Picking a candidate from crystals of space group I-42d by band gap

The question is which of 8 crystals of space group I-42d has a band gap of 1.96 eV, within 0.05 eV. We calculate the band gap one candidate at a time with GLLB-SC in GPAW. All structures used here come from an earlier relaxation with r2SCAN. Here is the known mean atomic mass for every candidate.

```
candidate  mean atomic mass (u)
ZnSiP2                     38.9
LiGaTe2                    83.0
ZnSiSb2                    84.2
GaAlP2                     39.7
InAlN2                     42.5
ZnGeP2                     50.0
ZnSiAs2                    60.8
ZnCdTe2                   108.2
```

Within crystals of space group I-42d, the band gap is mostly smaller when the mean atomic mass is higher, based on earlier results. We lean on that here. Our first run is on ZnCdTe2, which gives 1.58 eV. We fell short, so the next pick has a lower mean atomic mass. That is ZnSiSb2, with 84.2 u, giving 1.00 eV. The result for ZnSiSb2 moved away from the target, against the rule of thumb, so mean atomic mass is clearly not the whole story. We carry on. We fell short, so the next pick has a lower mean atomic mass. That is InAlN2, with 42.5 u, giving 2.62 eV. Linear estimate from the last two results: a mean atomic mass of about 59.5 u. Among the candidates left, ZnSiAs2 is closest (60.8 u) and gives 1.98 eV. That matches the target of 1.96 eV, and the search ends with this crystal.